Which of 14 crystals that contain cobalt has a density of states near the Fermi level of 0.690 states/eV per atom, within 0.030 states/eV per atom? We calculate the density of states near the Fermi level with PBE in Quantum ESPRESSO 7.5, one candidate at a time.

Earlier calculations provide the mean nearest-neighbour distance of every candidate, as listed here.

<table>
<tr><th>candidate</th><th>mean nearest-neighbour distance (Å)</th></tr>
<tr><td>Mn2Co2N (Cmmm)</td><td>1.9044</td></tr>
<tr><td>Al2Co2Cu (R-3m)</td><td>2.4741</td></tr>
<tr><td>Co2NiCu (P-6m2)</td><td>2.4753</td></tr>
<tr><td>BaCo2Bi2O (P4/mmm)</td><td>2.5255</td></tr>
<tr><td>Co3Ni2Pd (P-3m1)</td><td>2.4859</td></tr>
<tr><td>Hf3CoRu2As3 (Amm2)</td><td>2.5442</td></tr>
<tr><td>LaCoO3 (Imma)</td><td>2.0420</td></tr>
<tr><td>FeCoNi3Pt3 (P-4m2)</td><td>2.6012</td></tr>
<tr><td>FeCo2Ni (P4mm)</td><td>2.4758</td></tr>
<tr><td>Y2AlCo2As (P4mm)</td><td>2.5923</td></tr>
<tr><td>Hf2CoPt2Si4 (Imm2)</td><td>2.4544</td></tr>
<tr><td>CoAgW2 (Pmmm)</td><td>2.6179</td></tr>
<tr><td>ZnCo (P6/mmm)</td><td>2.4728</td></tr>
<tr><td>MnCo2Si (Heusler)</td><td>2.4379</td></tr>
</table>

Earlier results for crystals that contain cobalt show that those with a larger mean nearest-neighbour distance mostly have a higher density of states near the Fermi level as well. We use this to guide the choice among the candidates. The search opens with FeCoNi3Pt3, whose calculated density of states near the Fermi level is 1.153 states/eV per atom. The value lies above the target, so we turn to LaCoO3, whose mean nearest-neighbour distance of 2.0420 Å is smaller. It comes out at 0.787 states/eV per atom. We are too high, which points to a crystal with a smaller mean nearest-neighbour distance. With 1.9044 Å, Mn2Co2N fits, and it gives 0.706 states/eV per atom. This is the crystal we were looking for.